Screening point defects in crystals that contain bromine by maximum gap near the Fermi level

This search goes through 12 point defects in crystals that contain bromine one at a time, calculating the maximum gap near the Fermi level with PBE in GPAW, until one reaches 0.471 eV within 0.100 eV.

From earlier calculations, the candidates have the following distances to the site's neighbours:

```
candidate  crystal structure                                                                defect  mean distance to neighbours (Å)
Ge2PBr                     –                                                       12.5% Li, sheet                            2.490
WSBr                   F-43m                                            Re-doped, cell of 24 atoms                            2.344
Na3BrO                 Pm-3m                                                                 25% S                            3.164
Li4BrCl3                Cmmm                                            Te-doped, cell of 32 atoms                            2.788
K2PtBr4               P4/mmm                     6.25% Se, +2.4% biaxial strain in the (001) plane                            2.366
PbBr2                      –                                                         25% Sb, sheet                            3.103
KBr                     R-3m                       25% Ba, −2.4% biaxial strain in the (111) plane                            3.367
CuHgSBr                 Pmma                                                                25% Se                            2.469
CsK3Br4                Im-3m                                                              12.5% Se                            3.596
K4Br3Cl                Pm-3m                                             S-doped, cell of 32 atoms                            3.288
CsBr                  I4/mmm   Te-doped, −1.5% biaxial strain in the (001) plane, cell of 32 atoms                            3.782
Tl3Br2Cl               P-6m2  Pb-doped, −2.4% biaxial strain in the (0001) plane, cell of 24 atoms                            3.185
```

Among earlier results for point defects in crystals that contain bromine, those with a larger distance to the site's neighbours mostly have a larger maximum gap near the Fermi level, which guides the choice here.

The search starts with Pb-doped Tl3Br2Cl, giving 2.073 eV. The value is too high, so the next candidate, Ge2PBr with 12.5% Li, has a smaller distance to the site's neighbours (2.490 Å). It yields 0.419 eV. This is the crystal sought, so the search ends here.